## Finding the share of Ca replaced by Sr that gives Ca (fcc) the right entropy at 298 K

At what share of Ca replaced by Sr does Ca (fcc) arrive at an entropy at 298 K of 49.57 J/(K·mol of atoms), give or take 0.60 J/(K·mol of atoms)? The search below answers this with PBEsol calculations in VASP. Because runs can only be performed at 0, 25, 50, 75 and 100 %, the question comes down to choosing among these settings.

At 75 %, the opening run comes out at 51.35 J/(K·mol of atoms). Since the value is too high and the direction is not yet known, a second run is made at 50 %. It yields 48.43 J/(K·mol of atoms). Settings 50 % and 75 % sit next to each other in the available range, and the target of 49.57 J/(K·mol of atoms) falls between their results. Neither is close enough to count, however. The best that can be offered is 50 %, which gives 48.43 J/(K·mol of atoms), together with a linear estimate of about 60 % for where the target would be reached.